Target: a lattice parameter a of 5.499 Å, within 0.060 Å, for one of 12 crystals of space group I4_1/a. Calculations are done one at a time with r2SCAN in GPAW 26.7.0.

Listed below is the mean atomic mass of every candidate, known in advance.

\begin{tabular}{lr}
\hline
candidate & mean atomic mass (u) \\
\hline
AuSb4 & 136.8 \\
CaZnF4 & 30.2 \\
WPbO4 & 75.8 \\
LiAlH4 & 6.3 \\
NaReO4 & 45.5 \\
HfGeO4 & 52.5 \\
NaAlH4 & 9.0 \\
AuSn4 & 134.4 \\
BaWO4 & 64.2 \\
AgReO4 & 59.7 \\
Li4PH & 10.0 \\
BaMoSe4 & 91.5 \\
\hline
\end{tabular}

Choice of candidate uses a trend from earlier results: among crystals of space group I4_1/a, those with a higher mean atomic mass mostly have a larger lattice parameter a.

Run 1 is HfGeO4. Result: 4.861 Å.

The result is below target. Next comes WPbO4, whose mean atomic mass is higher at 75.8 u, and it gives 5.474 Å.

Close enough to 5.499 Å, so this crystal is the answer. Stopped after two runs.